### Dependence of the volume per atom of CsSnI3 (cubic perovskite) on strain along [111] under uniaxial stress

Calculations with MACE-MPA-0 in MACE 0.3.16 locate the strain along [111] under uniaxial stress that brings the volume per atom of CsSnI3 (cubic perovskite) to 49.62 Å³, within 0.03 Å³. The runs are restricted to -1.2, 0, +1.2 and +2.4 %.

At 0 % the result is 49.68 Å³.

It is known that stretching a crystal usually gives it more volume. As the value obtained so far is too high, -1.2 % is chosen next and yields 49.54 Å³.

The target of 49.62 Å³ falls between the results of the neighbouring settings -1.2 % and 0 %, and the search ends without a setting that meets it. Linear interpolation suggests about -0.5 %. Of the two, 0 % is closer, with 49.68 Å³.